At which strain along [001] under uniaxial stress does the mean nearest-neighbour distance of SnSeS (P2/m) reach 2.652 Å, within 0.001 Å? This is answered by calculations with PBE+D3 in GPAW 26.7.0. Runs can be carried out at 0, +1, +2 and +3 %, and at no other setting.

At 0 %, the starting point, the result is 2.642 Å. The current value is too low, and stretching a crystal usually moves its atoms apart. Accordingly, +1 % is chosen next. It gives 2.648 Å. A linear estimate gives about +1.7 %. The next run uses the nearest available setting, +2 %, and yields 2.650 Å. The last two results, joined by a straight line, meet the target at about +3.0 %. At +3 %, the available setting closest to this, the result is 2.652 Å. This meets the target of 2.652 Å within the tolerance. The search is complete.